## Picking out a crystal of wanted density from crystals of space group P4mm that contain nitrogen

The goal is a density of 10.4 g/cm³, within 0.2 g/cm³, among 10 crystals of space group P4mm that contain nitrogen. Each candidate is calculated in turn, using PET-OMat-S in UPET 0.3.1. Each candidate's mean atomic mass is known beforehand and given below.

| candidate | mean atomic mass (u) |
|---|---|
| ZrHfN2 | 74.43 |
| Nb2CrWN2 | 74.94 |
| V2CrWN2 | 60.96 |
| TiNb5CN5 | 49.54 |
| Ta2CrWN2 | 104.29 |
| Sr2GaPN4 | 41.50 |
| YScGa2N4 | 41.17 |
| YAlInN3 | 45.45 |
| NbCr2RuN2 | 54.33 |
| Y2ScInN4 | 49.20 |

Among crystals of space group P4mm that contain nitrogen, a higher mean atomic mass has mostly gone with a higher density in earlier results, and the search uses this as a guide.

First up is YScGa2N4: 5.8 g/cm³. With the result too low, we turn to ZrHfN2, which has a higher mean atomic mass (74.43 u). Result: 10.4 g/cm³. With this result, the crystal that was looked for is found after two runs.